The task is to find which of 9 crystals of three elements has a band gap of 1.9 eV, within 0.1 eV. The band gap is computed with PW91 in PySCF, one candidate at a time. Structural relaxation was done separately, with PBEsol, ahead of the calculations reported here.

The candidates and their known mean atomic mass are listed below.

```
candidate  structure  mean atomic mass (u)
SiPbSb2          R3m                119.70
HfSiC2        P6_3mc                 57.65
SiPbBi2          R3m                163.31
AlInO3      P6_3/mmc                 37.96
CdZnS2          P3m1                 60.48
SiPbAs2          R3m                 96.28
AlIn3P4        P-43m                 61.92
SrTiO3           R3m                 36.70
ZnGeN2           R3m                 41.51
```

We rely on a trend seen earlier for crystals of three elements: where the mean atomic mass is higher, the band gap is mostly smaller. This helps decide which candidate comes next.

Starting with SiPbSb2, we obtain 0.0 eV. Too low. We move to a crystal with a lower mean atomic mass, namely SrTiO3 (36.70 u), which gives 1.9 eV. That meets the requirement, and this crystal is the one the search was after. The search took two runs.